The goal is a minimum optical phonon frequency of 144.0 cm⁻¹, to within 3.0 cm⁻¹, among 9 crystals that contain indium. Candidates are calculated one after another with r2SCAN in VASP 6.6.1. Previous calculations provide the volume per atom for each candidate, shown in the table.

```json
[
  {"candidate": "AlInSbN (P3m1)", "volume per atom (Å³)": 21.6},
  {"candidate": "InCu2BSe4 (I-4)", "volume per atom (Å³)": 20.6},
  {"candidate": "ScInN2 (I4_1/amd)", "volume per atom (Å³)": 12.1},
  {"candidate": "Ga2InN3 (I-4m2)", "volume per atom (Å³)": 12.7},
  {"candidate": "InCdPS (R3m)", "volume per atom (Å³)": 25.6},
  {"candidate": "InBi2BrO4 (P4/mmm)", "volume per atom (Å³)": 16.9},
  {"candidate": "In2SbP (P3m1)", "volume per atom (Å³)": 30.2},
  {"candidate": "GaIn5As2N4 (P31m)", "volume per atom (Å³)": 18.4},
  {"candidate": "GaInAsP (Pmn2_1)", "volume per atom (Å³)": 24.2}
]
```

In earlier results for crystals that contain indium, volumes per atom and minimum optical phonon frequencies mostly move in opposite directions: a larger volume per atom, a lower minimum optical phonon frequency. The selection follows this trend.

We start with InBi2BrO4 and obtain 36.5 cm⁻¹.

The result is below the target. We move to a smaller volume per atom and take ScInN2 (12.1 Å³), which gives 146.1 cm⁻¹.

This crystal is the one sought, and the search ends here.